# Finding a target maximum zone-centre phonon frequency without LO shift among crystals that contain sulfur

Among 14 crystals that contain sulfur, we look for one whose maximum zone-centre phonon frequency without LO shift is 183 cm⁻¹, to within 20 cm⁻¹. Each candidate is calculated separately with LDA, using VASP 6.6.1. From earlier calculations, the volume per atom of each candidate is already known. The values are listed below.

\begin{tabular}{lrr}
\hline
candidate & structure & volume per atom (Å³) \\
\hline
CaZnSeS & P3m1 & 25.041 \\
ZrS & rock salt & 16.995 \\
CdHgS2 & P-4m2 & 24.436 \\
Lu2ScGaS6 & P-6m2 & 21.692 \\
Al2CS & P3m1 & 15.063 \\
SnS2 & CdI2 type & 21.727 \\
NaTaSO2 & P4/mmm & 14.929 \\
SnPbTeS & Pmm2 & 29.146 \\
TiSnS4 & I-4 & 23.575 \\
Mg3ZnS4 & P4/mmm & 16.529 \\
CdHgTeS & P3m1 & 28.789 \\
ZrTiCd2S2O4 & I4mm & 15.443 \\
WMoTe2S2 & P-6m2 & 20.383 \\
YInAg2S4 & I-4 & 23.968 \\
\hline
\end{tabular}

To choose among the candidates, we use a trend seen in earlier results for crystals that contain sulfur: those with a larger volume per atom mostly show a lower maximum zone-centre phonon frequency without LO shift. Our starting candidate is Mg3ZnS4. Its maximum zone-centre phonon frequency without LO shift turns out to be 330 cm⁻¹. We are above the target, and a crystal with a larger volume per atom comes next: WMoTe2S2, at 20.383 Å³. Its result is 408 cm⁻¹. With WMoTe2S2, the value moved away from the target rather than towards it. The volume per atom alone does not settle the question, so the search continues. Since the value is too high, the next candidate should have a larger volume per atom. We take CaZnSeS, with 25.041 Å³, which gives 356 cm⁻¹. Since the value is too high, the next candidate should have a larger volume per atom. We take SnPbTeS, with 29.146 Å³, which gives 174 cm⁻¹. This is close enough to the target, so we have found the crystal in question.